At which strain along [001] under uniaxial stress does the volume per atom of HfVMn (Imma) reach 15.190 Å³, within 0.008 Å³? Calculations with PBE in VASP should answer this. Keep in mind that runs are restricted to -2, -1, 0, +1 and +2 %.

A first run at -1 % comes out at 15.072 Å³. We are too low at the moment. Since stretching a crystal usually gives it more volume, +1 % is the sensible next step. It comes out at 15.152 Å³. Going by a straight line through the last two results, the target should be near +2.0 %. At +2 %, the nearest setting, we get 15.194 Å³. That is within the tolerance, so the search stops here.